### Finding the biaxial strain in the (001) plane that gives GaIn2Cu3Se6 (P-4m2) a set density

VASP calculations with PBEsol guide the search. The target is a density of 5.78 g/cm³ for GaIn2Cu3Se6 (P-4m2), within 0.01 g/cm³. We vary the biaxial strain in the (001) plane. Only a fixed set of settings is available: -1, -0.5, 0, +0.5 and +1 %.

At 0 % the calculation gives 5.73 g/cm³. Our current result is too low. Because stretching a crystal usually lowers its density, we choose −0.5 % next. That run gives 5.75 g/cm³. The last two runs give a linear estimate of about −1.25 %. We choose −1 %, the closest setting, and find 5.78 g/cm³. This meets the target of 5.78 g/cm³. The search ends.